A crystal with the target maximum zone-centre phonon frequency without LO shift among crystals that contain rhodium

The question is which of 13 crystals that contain rhodium reaches a maximum zone-centre phonon frequency without LO shift of 287.13 cm⁻¹ within 10.00 cm⁻¹. Each candidate gets its own PET-MAD-S 1.6 calculation in UPET. Below is the bulk modulus of each candidate, taken from earlier calculations.

```
candidate           bulk modulus (GPa)
TiAl2Rh (P-6m2)                  124.6
NbV3Rh12 (Im-3m)                 238.1
RhRu3 (P-6m2)                    266.9
Al2CuRh (C2/m)                   135.6
Hf2Rh (I4/mcm)                   130.5
Li2Ga4PtRh (R-3m)                 98.8
PtRhIr2 (P4mm)                   258.6
Li2AlRh (F-43m)                   82.5
Rb2LiRhF6 (P-3m1)                 29.7
AlRh (CsCl type)                 173.7
RhW (P4/mmm)                     279.6
Pt5Rh (P4/mmm)                   221.1
Rb2LiRhBr6 (P-3m1)                13.2
```

I rely on a trend seen in earlier results for crystals that contain rhodium: those with a higher bulk modulus mostly have a lower maximum zone-centre phonon frequency without LO shift. Starting with Li2AlRh, I obtain a maximum zone-centre phonon frequency without LO shift of 453.80 cm⁻¹. Too high, so I move to a higher bulk modulus and pick Pt5Rh (221.1 GPa). The result is 204.30 cm⁻¹. Going by a straight line through the last two results, the target lies near a bulk modulus of 175.1 GPa. The closest remaining candidate is AlRh, at 173.7 GPa, which gives 284.26 cm⁻¹. This is the crystal I was looking for.